We seek the share of Mg replaced by Ba for which the calculated Poisson's ratio of MgO (rock salt) equals 0.22 within 0.02. All runs use LDA in Quantum ESPRESSO 7.5. For this question, the available settings are 0, 25, 75 and 100 % only.

We begin at 0 %, which yields 0.19. An extreme setting was used first, and the value it produced is below the target. Because no setting lies further out, the search proceeds inward to 25 %, which gives 0.27. The search ends without a match. Between the neighbouring settings 0 % and 25 % the result passes the target of 0.22, yet both results lie outside the tolerance. 0 % comes closest, at 0.19. Linear interpolation puts the target at about 9 %.